## Finding a crystal with a chosen volume per atom among crystals that contain copper

A volume per atom of 10.8 Å³, to within 0.5 Å³, is sought among 12 crystals that contain copper. Each candidate in turn is calculated with r2SCAN+rVV10 in VASP 6.6.1.

The mean atomic mass of each candidate is already known and is listed below.

```
candidate       structure  mean atomic mass (u)
Cu3P             P6_3/mmc                 55.40
CdCu            CsCl type                 87.98
ZnCuN        half-Heusler                 47.64
InCu3          Cu3Au type                 76.36
ZnCu                Fd-3m                 64.46
NaCuI2               R-3m                 85.08
NaCuBr2              R-3m                 61.59
CuAgHgSiSe4           I-4                 89.50
ZnCu            CsCl type                 64.46
CuCNO                  Cm                 26.39
CuO                  Cmce                 39.77
CuBiO2               Pma2                 76.13
```

In earlier results for crystals that contain copper, a larger volume per atom was mostly found where the mean atomic mass was higher. This relation, limited to crystals that contain copper, is used to select candidates.

Beginning with Cu3P, the result is 12.4 Å³. This is too high, so the next candidate has a lower mean atomic mass: ZnCuN, with 47.64 u. It gives 10.8 Å³. The crystal sought has therefore been found, after two runs.